Candidate crystals of the NiAs type for a prescribed lattice parameter a

Out of 9 crystals of the NiAs type, one is sought whose lattice parameter a equals 4.0127 Å within 0.0400 Å. The lattice parameter a is computed candidate by candidate with r2SCAN+SOC in the unnamed code. The candidates and their known mean atomic masses are listed below.

```
candidate  mean atomic mass (u)
MoN                          55
IrPb                        200
NbRh                         98
CuSn                         91
NbPt                        144
AuPb                        202
CoTe                         93
ZrN                          53
NbCu                         78
```

Earlier results for crystals of the NiAs type show that a higher mean atomic mass mostly goes with a larger lattice parameter a. This trend guides the choice of candidates. The search starts with NbRh, which gives 3.9025 Å. The target lies above this value. The next crystal should have a higher mean atomic mass, and NbPt, at 144 u, is chosen. Its result is 4.0464 Å. With this result the sought crystal is found. The search is complete.